Finding the biaxial strain in the (0001) plane that gives LuYSe2F2 (R-3m) a chosen band gap

Calculations with HSE06@PBE in GPAW 26.7.0 are used to find out at which biaxial strain in the (0001) plane the band gap of LuYSe2F2 (R-3m) equals 2.954 eV, within 0.020 eV. Before these calculations, the structures were relaxed with a different method, PBE. Only the following settings are available for runs: -1.6, -0.8, 0, +0.8 and +1.6 %.

Starting at 0 %, we find 2.784 eV. We are below the target and do not yet know in which direction the value rises, so a second run is made at +0.8 %. It yields 2.874 eV. If the value changes linearly, the target lies at about +1.51 %. So we take +1.6 %, the nearest setting, and find 2.960 eV. Since this is within the tolerance, the search is finished after three runs.